Which of 11 crystals that contain rubidium has a minimum direct gap of 1.8 eV, within 0.2 eV? Candidates are calculated one by one with HSE06 in VASP 6.6.1. These calculations start from structures relaxed with PBEsol. Mean atomic mass, already available, per candidate:

| candidate | structure | mean atomic mass (u) |
|---|---|---|
| RbBiTe2 | P6_3/mmc | 137.4 |
| CsRbF2 | P4/mmm | 64.1 |
| CsRbPb2I6 | P4/mmm | 139.4 |
| Rb6BrCl5 | Cmmm | 64.2 |
| RbHf2InO6 | P4/mmm | 65.3 |
| RbLuS2 | R-3m | 81.1 |
| RbYS2 | R-3m | 59.6 |
| Rb2S | P6_3/mmc | 67.7 |
| Rb2PbO3 | Cmcm | 71.0 |
| Rb2CdPbI6 | P4/mmm | 125.2 |
| Rb2Se | antifluorite | 83.3 |

Earlier results on crystals that contain rubidium show a trend: where mean atomic mass is higher, minimum direct gap is mostly smaller. Candidates are chosen with this in mind.

Run 1, RbYS2: 4.0 eV. This is too high, so a crystal with a higher mean atomic mass comes next: Rb2Se, whose mean atomic mass is 83.3 u. It gives 3.1 eV. From a linear estimate, the target lies at a mean atomic mass of about 117.5 u. Rb2CdPbI6 has 125.2 u and yields 2.2 eV. The result is above target, so RbBiTe2, with a higher mean atomic mass of 137.4 u, is next. It gives 1.9 eV. The result is close enough to 1.8 eV, so this crystal is the one. Search finished.